The task was to find the shear strain between [010] and [001] that brought the mean nearest-neighbour distance of TiTa2VSi4 (Pmm2) to 2.570 Å, within 0.003 Å. Calculations were done with PBEsol in GPAW. Only the settings 0, +2.25, +4.5 and +6.75 % were accessible to the calculations.

We started at 0 %, which gave 2.584 Å. Because the first run, at an extreme setting, already gave a value that was too high, the search could only move in one direction. +2.25 % came next and gave 2.571 Å. The value was within the tolerance, which ended the search.